Finding the thickness of a film with (110) faces at which Ta (bcc) has a given mean nearest-neighbour distance

Exercise: at which thickness of a film with (110) faces does the mean nearest-neighbour distance of Ta (bcc) reach 2.7929 Å, within 0.0060 Å? We answer this with calculations using PBE in GPAW. The runs can be done at 4.7, 9.4, 14.1 and 18.8 Å. No other settings are possible.

First, a run at 4.7 Å. This gives 2.7156 Å.

The first run used a setting at one end of the range, and its value is too low. Only settings on one side remain. The next run uses 9.4 Å. It gives 2.7905 Å.

The result lies within the tolerance. We are done after two runs.